The aim is to find the biaxial strain in the (10-10) plane that gives Tl3AsSe3 (R3m) a strain normal to the plane of 1.46 %, within 0.30 %. This is worked out with a series of calculations using PET-MAD-S 1.6 in UPET 0.3.1. Results can be obtained for -2, -1, +1 and +2 % and nothing in between.

The first run, at +2 %, gives -2.09 %. With the current value too low, we can use a simple physical fact. A crystal that is stretched in a plane usually gets thinner across it. Following this, the search moves to +1 % and obtains -0.96 %. On a straight line through the last two points, the target sits at about -1.1 %. The closest setting available is -1 %, with a result of 1.41 %. This is close enough to the target of 1.46 %, and the search stops.